For Al2AsP (Pmn2_1), we need the strain along [010] under uniaxial stress at which its mean nearest-neighbour distance comes to 2.3847 Å within 0.0010 Å. We find it with PBEsol runs in ABINIT. Runs can only be done at -2.4, -1.2, 0, +1.2 and +2.4 %.

At +1.2 %, the first result is 2.3979 Å.

It is known that stretching a crystal usually moves its atoms apart. As the current value is too high, the search moves to 0 % and obtains 2.3915 Å.

The linear estimate from the last two runs is about −1.3 %. At −1.2 %, the nearest setting available, the result is 2.3849 Å.

That is close enough to the target of 2.3847 Å, and the search stops here.